This search asks which of 10 crystals that contain calcium has an elastic constant C12 of 39.27 GPa to within 5.00 GPa. Candidates are calculated one by one with SevenNet-0, using SevenNet.

The formation energy of each candidate is known from previous calculations and is given in the table.

| candidate | formation energy (eV/atom) |
|---|---|
| CaLaAlO4 (I4mm) | -3.22 |
| CaGeS2 (R-3m) | -1.07 |
| BaCaScNbO6 (R3) | -3.09 |
| Ca2ZrTiO6 (P4/mmm) | -3.09 |
| Ca3SnO (Pm-3m) | -1.67 |
| Ca2TaAlO6 (P4/mmm) | -3.03 |
| SrCa6Si (P4/mmm) | -0.04 |
| Ca3SnSe (Pm-3m) | -0.93 |
| Ca3SnS (Pm-3m) | -1.14 |
| CaOsSeO2 (P4/mmm) | -1.23 |

For crystals that contain calcium, earlier results suggest that as the formation energy rises, the elastic constant C12 tends to fall. That helps in choosing which candidate to try.

First we calculate Ca3SnS and obtain 21.23 GPa.

This is too low, so we go to a crystal with a lower formation energy: Ca3SnO, whose formation energy is -1.67 eV/atom. It gives 36.52 GPa.

The search ends here, since this crystal is the one sought.